Here the search is over 10 crystals that contain scandium for a formation energy of -1.9209 eV/atom, allowing 0.1000 eV/atom. The calculations are done one at a time with MACE-MPA-0 in MACE 0.3.16. The table below lists the mean nearest-neighbour distance of each candidate, as known from earlier calculations.

| candidate | mean nearest-neighbour distance (Å) |
|---|---|
| ScGa2InO6 (P-3m1) | 2.003 |
| ScTiIn2O6 (I4/m) | 2.063 |
| Sc4AlN5 (I4/m) | 2.170 |
| YSc2AlN4 (P4mm) | 2.144 |
| MgSc3 (Imm2) | 3.168 |
| Sc2Hf3C4O (R3m) | 2.259 |
| ScNbO4 (P2_1) | 2.037 |
| Sc6CoTe2 (P-62m) | 2.839 |
| YSc2BiO6 (P-3m1) | 2.128 |
| Ba2ScNbO6 (Amm2) | 2.164 |

To choose the next candidate, it helps that for crystals that contain scandium a larger mean nearest-neighbour distance has mostly gone with a higher formation energy in earlier results.

The first candidate is Ba2ScNbO6, with a formation energy of -3.1729 eV/atom. That is too low, so the next candidate should have a larger mean nearest-neighbour distance: Sc6CoTe2, with 2.839 Å. It gives -0.6747 eV/atom. This is too high. Going to a smaller mean nearest-neighbour distance leads to Sc2Hf3C4O, at 2.259 Å, which gives -1.2816 eV/atom. Since the result is too high, I moved to a crystal with a smaller mean nearest-neighbour distance, namely Sc4AlN5 (2.170 Å), which gives -1.7425 eV/atom. So the search stops here without a hit. From what we have computed and the rule we followed, the mean nearest-neighbour distance of the wanted crystal should lie between 2.164 Å and 2.170 Å. None of the remaining untried candidates lies there, and the nearest value we found was -1.7425 eV/atom, for Sc4AlN5.